Among 11 films that contain lutetium, one with an ionisation energy of 5.097 eV, within 0.100 eV, was sought. Candidates were calculated one after another with HSE06@PBE in GPAW. All structures were taken from prior relaxations with PBE.

Each candidate's band gap, as obtained in earlier calculations, is given in the following table.

```
candidate,crystal structure,film,band gap (eV)
Lu2Si2O7(110),C2/m,15.9 Å,5.897
RbLuSO(11-20),R3m,3.7 Å,3.822
LaLuS3(100),P2_1/m,6.9 Å,3.346
Na5La3Lu2O10(110),–,"8 Å, Lu at the surface",3.548
RbLuSe2(11-20),R-3m,8.3 Å,3.021
LuF3(11-20),P-3m1,7.7 Å,9.383
LaLuO3(11-20),P3m1,7.5 Å,4.355
LaLu2YO6(11-20),–,"8 Å, Y at the surface",4.178
LuTaO4(010),C2/c,5.4 Å,5.652
LuYO3(11-20),P3m1,5.4 Å,3.834
Lu2Si3N4O3(100),P-42_1m,11.4 Å,2.700
```

Earlier results for films that contain lutetium showed that those with a larger band gap mostly had a higher ionisation energy. This trend guided the choice of candidates. The first candidate was LuF3(11-20), with a calculated ionisation energy of 10.934 eV. Since the value exceeded the target, Na5La3Lu2O10(110) was chosen for its smaller band gap of 3.548 eV. Its result was 5.635 eV. From the last two points, a straight line gave about 2.956 eV for the band gap at the target. RbLuSe2(11-20), with 3.021 eV, was nearest among those left and gave 5.053 eV. This crystal met the target, so the search stopped here.